The task is to find the shear strain between [001] and [100] at which In2Cu (I4/mcm) has a mean nearest-neighbour distance of 2.744 Å, to within 0.001 Å. The calculations use r2SCAN in the unnamed plane-wave code. The choice of settings is limited to 0, +1.5, +3 and +4.5 %.

At 0 %, the first calculation yields 2.771 Å. The first result, taken at an end of the range, was too high. This leaves only one direction open. Running with +3 % gives 2.753 Å. Fitting a straight line to the last two results puts the target near +4.5 %. The run at +4.5 %, the nearest setting, gives 2.744 Å. The result lies within the tolerance, and the target of 2.744 Å is met after three runs.

For reference, the runs described so far appear below in the order they were made.

```
strain (%)  mean nearest-neighbour distance (Å)
0                                         2.771
3                                         2.753
4.5                                       2.744
```